Using PBE in GPAW, I searched for the strain along [100] under uniaxial stress at which Li4BrCl3 (Cmmm) has a volume per atom of 17.80 Å³, with a tolerance of 0.01 Å³. In practice, runs were possible at the following settings and no others: -3, -2, -1 and 0 %.

A first run was made at 0 %, and the result is 17.99 Å³. It is known that stretching a crystal usually gives it more volume. As the result up to this point was too high, this pointed towards -1 %, which gave 17.90 Å³. A straight line through the last two runs reaches the target at about -2.1 %. The nearest available setting is -2 %, which gives 17.80 Å³. This is close enough to 17.80 Å³ to meet the tolerance, and so the search ended.